Which of 13 crystals of space group P4/mmm has a bulk modulus of 338.69 GPa, within 10.00 GPa? The bulk modulus is calculated with LDA in VASP, one candidate at a time. From previous calculations, the volumes per atom of the candidates are:

```
candidate  volume per atom (Å³)
Al5AgWMo                 14.941
TlAg                     20.759
SeS                      18.875
BaGaO2F                  12.352
YScN2                    12.558
MnFe                      9.833
MgZn2CdO4                10.291
CsPbBr2Cl                37.101
Li5AlTeN2                14.366
MnZn2Ni                  11.592
NiIr3                    13.045
W3MoO12                  13.563
InAg6Sn                  17.354
```

Among crystals of space group P4/mmm, a larger volume per atom has mostly gone with a lower bulk modulus in earlier results. The search uses this to pick candidates.

The first candidate is Li5AlTeN2, with a bulk modulus of 48.30 GPa. That is below the target, so the next candidate has a smaller volume per atom: MnFe, at 9.833 Å³. It gives 340.71 GPa. The result is within the tolerance. This is the crystal we were searching for.